Biaxial strain in the (0001) plane as a handle on the volume per atom of PtRh (R-3m)

Let's find, for PtRh (R-3m), the biaxial strain in the (0001) plane at which the volume per atom is 14.52 Å³, allowing 0.03 Å³ either way. The calculations are done with PBEsol in VASP 6.6.1. The runs available to us cover -1.6, -0.8, 0, +0.8 and +1.6 %, and nothing in between.

Our first run is at 0 %, and it returns 14.26 Å³.
So far the result is too low. We know that stretching a crystal usually gives it more volume. That points us to +1.6 %, which comes out at 14.54 Å³.
So we are within the tolerance of the target and can stop here.